# GaS (R-3m): lattice parameter b controlled by share of Ga replaced by In

At which share of Ga replaced by In does GaS (R-3m) attain a lattice parameter b of 3.62 Å, to within 0.01 Å? This was determined from MACE-MPA-0+D3(BJ) calculations performed with MACE 0.3.16. Calculations are available only at the following settings: 0, 25, 50, 75 and 100 %.

At 100 %, the calculation gives 3.87 Å.

The first run used the extreme setting and returned a value that was too high. This left settings on a single side of it, of which 50 % was tried next. The result was 3.73 Å.

From a linear estimate based on the last two runs, the target should be reached near 11 %. The run at 0 %, the nearest available setting, gives 3.58 Å.

A straight line through the last two runs reaches the target at about 13 %. The nearest available setting, 25 %, gives 3.65 Å.

The search ends without a setting that meets the tolerance. The target of 3.62 Å falls between the results obtained at 0 % and 25 %, which are adjacent among the available settings. The nearest value, 3.65 Å, belongs to 25 %. A straight line between the two results would reach the target at about 14 %.